# Choosing the biaxial strain in its plane that gives MoSe2 (single layer) a wanted mean nearest-neighbour distance

At which biaxial strain in its plane does the mean nearest-neighbour distance of MoSe2 (single layer) come to 2.5220 Å, within 0.0030 Å? This is answered with calculations in LAMMPS, using Stillinger-Weber. Calculations are available only at -2, -1, 0, +1 and +2 %.

We begin with a run at 0 %. This gives 2.5292 Å.

The last value was too high. It is known that stretching a crystal usually moves its atoms apart. We therefore try −2 %. With this setting the result is 2.5022 Å.

The last two runs define a straight line. That line meets the target at about −0.5 %. The next run is at the nearest available setting, −1 %, and gives 2.5158 Å.

No available setting meets the target. The results for −1 % and 0 % lie on either side of 2.5220 Å. Both miss the tolerance. The closest is −1 %, which gives 2.5158 Å. Straight-line interpolation puts the target at about −0.5 %.